# Among crystals that contain zirconium, one crystal with the wanted formation energy

Among 10 crystals that contain zirconium, a crystal is sought whose formation energy is −0.85 eV/atom, within 0.10 eV/atom. Each candidate is calculated in turn with PBEsol, using Quantum ESPRESSO. The following table lists the mean atomic mass of each candidate, which is already known.

```
candidate  structure  mean atomic mass (u)
SrZrPt4        F-43m                 159.9
ZrHfC2        P4/mmm                  73.4
CaZrCu2S4         Pc                  48.3
ZrAl2PbO6      I-42m                  44.8
Sr3ZrTiO7       I4mm                  42.8
ZrTiPb2O6       I4/m                  64.9
Zr3C2           R-3m                  59.5
ZrVNi4          C2/m                  62.8
ZrNbN2          C2/m                  53.0
Ca2ZrTiO6      Fm-3m                  31.5
```

Among crystals that contain zirconium, a higher mean atomic mass has in earlier results mostly gone with a higher formation energy. The search makes use of this. The search begins with ZrVNi4. Its formation energy is calculated as −0.29 eV/atom. As the value is above the target, ZrAl2PbO6 is tried next, having a lower mean atomic mass (44.8 u). It yields −2.65 eV/atom. A straight line through the last two results puts the target at a mean atomic mass of about 58.5 u. Of the candidates left, Zr3C2 comes nearest (59.5 u), and it gives −0.80 eV/atom. This lies within the tolerance of the target, and the crystal is the one looked for. The search ends after three runs.